## A target isotopically pure lattice thermal conductivity at 300 K among crystals of space group I-4m2

The search covers 9 crystals of space group I-4m2. The target is an isotopically pure lattice thermal conductivity at 300 K of 5.40 W/(m K) with a tolerance of 1.00 W/(m K), and each candidate is calculated singly with PBEsol in VASP.

The table below lists the transverse speed of sound for each candidate. These values come from earlier calculations.

| candidate | transverse speed of sound (km/s) |
|---|---|
| Mg2Zn3SeS4 | 2.535 |
| Ga3P2N | 3.600 |
| Al2InP3 | 3.502 |
| MgZn2SeS2 | 2.597 |
| B3PN2 | 8.723 |
| KLiZnTe2 | 1.593 |
| Mg3Te2S | 1.931 |
| Cd3Te2Se | 1.574 |
| In2BP3 | 2.953 |

Earlier work on crystals of space group I-4m2 links the transverse speed of sound to the isotopically pure lattice thermal conductivity at 300 K. Where the transverse speed of sound is higher, the isotopically pure lattice thermal conductivity at 300 K is mostly higher as well. This guides the selection.

For the first candidate, Cd3Te2Se, the isotopically pure lattice thermal conductivity at 300 K is 4.34 W/(m K).

Since the result is too low, a candidate with a higher transverse speed of sound is chosen. KLiZnTe2 has a transverse speed of sound of 1.593 km/s and gives 1.09 W/(m K).

With KLiZnTe2, the value moved away from the target instead of toward it. The transverse speed of sound does not account for everything. The search is continued. Since the result is too low, a candidate with a higher transverse speed of sound is chosen. Mg3Te2S has a transverse speed of sound of 1.931 km/s and gives 6.05 W/(m K).

This is the crystal that was looked for. No further candidate needs to be examined.